The question here is which pressure sets the density of Al2Co4Si3Ge (Cm) to 6.47 g/cm³, within 0.02 g/cm³, and we answer it with r2SCAN calculations in VASP 6.6.1. Calculations are possible at 0, 5, 10 and 15 GPa and at no intermediate or further settings.

We start at 0 GPa and obtain 6.03 g/cm³.

The value so far is too low. Since pressure raises the density, the next run moves to 10 GPa, which gives 6.33 g/cm³.

A linear estimate from the last two runs places the target near 14.7 GPa. We run at 15 GPa, the closest setting available, and obtain 6.46 g/cm³.

The result meets the target within the tolerance, and the search stops after three runs.